Which of 12 cadmium-doped crystals reaches a maximum gap near the Fermi level of 1.137 eV, within 0.200 eV? To answer this, the maximum gap near the Fermi level is calculated with PBEsol in the unnamed code, one candidate after another.

Earlier calculations have already provided the distance to the site's neighbours for every candidate, and these values are collected below.

```
candidate   crystal structure                             defect  mean distance to neighbours (Å)
SiO2                   rutile         Cd-doped, cell of 48 atoms                             2.04
CaGa2O4                spinel         Cd-doped, cell of 28 atoms                             2.13
AlIn5AsP5                P3m1         Cd-doped, cell of 48 atoms                             2.56
Sc2S3                    Fddd         Cd-doped, cell of 40 atoms                             2.67
CaF2                 fluorite         Cd-doped, cell of 48 atoms                             2.34
SrAl4O7                  C2/c         Cd-doped, cell of 48 atoms                             2.13
ScBiSb2Se6                  –  Cd-doped, sheet, cell of 40 atoms                             3.08
ZnGeP2                  I-42d         Cd-doped, cell of 40 atoms                             2.49
MgCu2GeTe4              I-42m         Cd-doped, cell of 32 atoms                             2.79
Mg2GeO4                spinel         Cd-doped, cell of 56 atoms                             2.23
Zn3GaInO6                 R3m         Cd-doped, cell of 44 atoms                             2.25
Si2N2O                 Cmc2_1         Cd-doped, cell of 40 atoms                             2.10
```

The choice of candidates is guided by earlier results for cadmium-doped crystals, in which the maximum gap near the Fermi level is mostly smaller where the distance to the site's neighbours is larger.

1. For the first candidate, Cd-doped Sc2S3, the result is 0.927 eV.
2. Because the value is below the target, Cd-doped AlIn5AsP5 is tried next, since its distance to the site's neighbours of 2.56 Å is smaller. It returns 0.573 eV.
3. Against the rule of thumb, Cd-doped AlIn5AsP5 takes the value further from the target, so the distance to the site's neighbours evidently does not decide the outcome on its own. The search goes on from here. With the value too low, the next choice is Cd-doped ZnGeP2, which has a smaller distance to the site's neighbours of 2.49 Å and gives 1.092 eV.

With this result, the crystal in question is identified as the one that was sought, after three runs in total.